A target density among crystals of space group Pnma

Among 14 crystals of space group Pnma, a crystal with a density of 6.67 g/cm³ within 0.20 g/cm³ is sought. The density is calculated for one candidate at a time, with PBE in VASP.

Each candidate is listed below with its known mean atomic mass.

| candidate | mean atomic mass (u) |
|---|---|
| LiF | 13 |
| BaH | 69 |
| Na | 23 |
| SmScO3 | 49 |
| Te | 128 |
| GeS | 52 |
| Co2Si | 49 |
| Be2S | 17 |
| NaRh | 63 |
| BeS | 21 |
| CsGaH4 | 34 |
| GeSe | 76 |
| AlO2 | 20 |
| GdScO3 | 50 |

For crystals of space group Pnma, earlier results indicate that the density is mostly higher where the mean atomic mass is higher. Candidates are chosen accordingly.

The search starts with BeS, which gives 2.11 g/cm³. As the last value lies below the target, GeSe, with a higher mean atomic mass of 76 u, follows. It yields 5.12 g/cm³. With the result too low, Te is calculated next, as its mean atomic mass of 128 u is higher. The value obtained is 6.66 g/cm³. The crystal sought is thereby found, and no further candidates are examined.